This search seeks the biaxial strain in the (11-20) plane for which SiO2 (P3_221) has a volume per atom of 12.488 Å³, with a tolerance of 0.040 Å³. Each run is a non-SCC DFTB calculation performed in DFTB+. Within this study, a crystal can be evaluated at -1.5, -0.75, 0, +0.75 and +1.5 % only.

The search begins at 0 %, where the result is 12.296 Å³. So far the value is too low. It is known that stretching a crystal usually gives it more volume. The search therefore moves to +0.75 %, and the result is 12.473 Å³. The result lies within the tolerance, so the search is concluded.